A crystal with a set electron affinity, sought among films with (001) faces

Target: an electron affinity of 3.8 eV, within 0.1 eV, among 8 films with (001) faces. Each candidate is calculated in turn with PBE in SIESTA 5.4.2. The crystal structures had been relaxed with a different method, r2SCAN, before these calculations.

Earlier calculations give the following values of band gap for the candidates.

| candidate | crystal structure | film | band gap (eV) |
|---|---|---|---|
| ZrTiO4(001) | P2_1 | 10.3 Å | 2.67 |
| ZrO2(001) | P2_1/c | 10.3 Å | 3.50 |
| ZrHfO4(001) | P-42_1m | 12.9 Å | 3.55 |
| HfTiO4(001) | C2/m | 19.6 Å | 3.15 |
| RbBSe3(001) | P2_1/c | 11.9 Å | 1.63 |
| NaBrO3(001) | P2_13 | 13.3 Å | 4.42 |
| BiS2(001) | C2/m | 22.0 Å | 1.19 |
| MoPbO4(001) | I4_1/a | 9.0 Å | 2.53 |

Previous results for films with (001) faces indicate that a larger band gap mostly comes with a smaller electron affinity. Candidates were chosen with this in mind.

First candidate: ZrO2(001). Result: 3.3 eV.

To bring the result up, HfTiO4(001) is calculated next, with a smaller band gap of 3.15 eV. It gives 3.4 eV.

A straight line through the last two results puts the target at a band gap of about 1.75 eV. Of those left, RbBSe3(001) comes nearest (1.63 eV) and gives 2.8 eV.

For RbBSe3(001), the result went the wrong way, contrary to expectation from the band gap. Other factors evidently play a part. The search is continued. Since the last value falls short of the target, a candidate with a smaller band gap is chosen. BiS2(001) (1.19 eV) gives 3.8 eV.

The crystal sought has been found.